## Reaching a wanted volume per atom in YTaSi2O8 (I-4m2) by adjusting the strain along [100] under uniaxial stress

The question for YTaSi2O8 (I-4m2) is this: at which strain along [100] under uniaxial stress does its volume per atom come to 11.29 Å³, within 0.02 Å³? Calculations with PBE in CP2K will tell us. The calculations, however, can be carried out only at -2, -1, 0, +1 and +2 %, so any answer has to come from among these settings.

The search opens with a run at 0 %, which gives 11.22 Å³.

To correct a value that is too low, we use the fact that stretching a crystal usually gives it more volume. It points to +2 % as the next setting, for which we find 11.38 Å³.

By a linear estimate from the last two runs, the target should lie at about +0.9 %. The run at +1 %, the nearest setting available, gives 11.30 Å³.

Since this is within the tolerance of the target, the search ends at this point.